## The biaxial strain in the (0001) plane at which Al2BP3 (P3m1) reaches a target density

We look for the biaxial strain in the (0001) plane that brings the density of Al2BP3 (P3m1) to 2.571 g/cm³ within 0.005 g/cm³, using PBEsol in Quantum ESPRESSO. Runs are possible at -2.4, -1.6, -0.8 and 0 %, and at no other setting.

At -2.4 %, the first calculation yields 2.602 g/cm³. The current result is too high. We use the fact that stretching a crystal usually lowers its density and choose -0.8 % as the next setting. This run gives 2.537 g/cm³.

A linear estimate puts the target at about -1.64 %. The closest available setting is -1.6 %, which yields 2.569 g/cm³. We accept this result, since it falls within the tolerance around the target 2.571 g/cm³. The search ends after three runs.